**Finding a target minimum direct gap within crystals of space group Pmm2**

I look among 11 crystals of space group Pmm2 for one with a minimum direct gap of 1.54 eV within 0.06 eV, calculating each candidate in turn with PBEsol in VASP.

The volume per atom of each candidate is known from earlier calculations and is listed below.

```
candidate,volume per atom (Å³)
CaHgAsI,38.53
Ba3MgSn4O12,13.93
MgCdSeS,25.32
Zr2HfSnO8,11.15
GaAl3N4,10.11
MgZnHg2Te4,32.56
Mg2ZrTiO6,13.17
SrCaAsI,43.24
NaYSO,22.38
B3AsP2,12.21
Sr2LaTaO6,17.07
```

Earlier results for crystals of space group Pmm2 show that those with a larger volume per atom mostly have a smaller minimum direct gap. I used this to choose among the candidates. The first candidate is GaAl3N4, with a minimum direct gap of 2.50 eV. To bring the value down, I pick NaYSO, with a larger volume per atom (22.38 Å³), and get 1.95 eV. The last two results, joined by a straight line, suggest a volume per atom of about 31.53 Å³. I take MgZnHg2Te4 (32.56 Å³) as the nearest candidate left and get 0.23 eV. A linear estimate gives a volume per atom of about 24.81 Å³. The nearest remaining candidate is MgCdSeS with 25.32 Å³, and its result is 1.58 eV. It matches the target of 1.54 eV, so the search ends with this crystal.